### Required biaxial strain in the (001) plane for a target in-plane stress in ZnCdSeS (Pmm2)

We need the biaxial strain in the (001) plane that brings the in-plane stress of ZnCdSeS (Pmm2) to -0.981 GPa, within 0.100 GPa. Runs are made with PBE in CP2K 2026.2. We can run at -1.6, -0.8, +0.8 and +1.6 % and at no other setting.

First run, at -0.8 %: -0.493 GPa. Current result: too high. From physics, more stretching needs more tensile stress. So the search moves to -1.6 %. Result: -1.004 GPa. This is within the tolerance. The search ends after two runs. An exact -0.981 GPa would fall near -1.564 %, interpolated between runs.